Selecting from crystals of space group Pm by volume per atom

The question here is which of 12 crystals of space group Pm has a volume per atom of 8.487 Å³, within 0.900 Å³. The volume per atom is calculated one candidate at a time with MACE-MPA-0 in MACE.

The mean atomic mass of each candidate is already known and is listed in the following table.

| candidate | mean atomic mass (u) |
|---|---|
| Mg2Hg2TeSe3 | 101.8 |
| TiNiSiGe | 51.8 |
| ZrSi2SnO8 | 32.8 |
| Ni3PtSi3Ge | 66.0 |
| Fe5CoNi2B8 | 33.9 |
| Ni2Pd2SiGe3 | 72.0 |
| ZrSi3GeSnN8 | 34.2 |
| ScAl2InCd2O8 | 40.5 |
| AlIn2Sb3 | 103.7 |
| AlGa3As2P2 | 56.0 |
| Fe2NiPtB4 | 51.1 |
| CoPdPt2Si2Ge2 | 94.6 |

In earlier results for crystals of space group Pm, crystals with a higher mean atomic mass were mostly found to have a larger volume per atom. This is taken into account when selecting the next candidate. For Mg2Hg2TeSe3, the first crystal calculated, the result is 30.599 Å³. That is above the target, so we choose Fe5CoNi2B8, whose mean atomic mass of 33.9 u is lower. It gives 7.820 Å³. Since this is within the tolerance of the target, no further crystals need to be examined.